NaInO2 (R-3m): finding the strain along [11-20] under uniaxial stress that gives the wanted density

At what strain along [11-20] under uniaxial stress does the density of NaInO2 (R-3m) reach 5.716 g/cm³, within 0.006 g/cm³? We answer this with PBEsol calculations in VASP. Only a fixed set of settings can be run: -2, -1, 0, +1 and +2 %.

The first try is at 0 %, and it gives 5.659 g/cm³. The last value was too low. Since stretching a crystal usually lowers its density, the right move is toward −1 %. The result there is 5.687 g/cm³. Using a straight line through the last two runs, we expect the target near −2.0 %. The closest setting is −2 %, and it gives 5.715 g/cm³. That is within the tolerance, so the search stops here.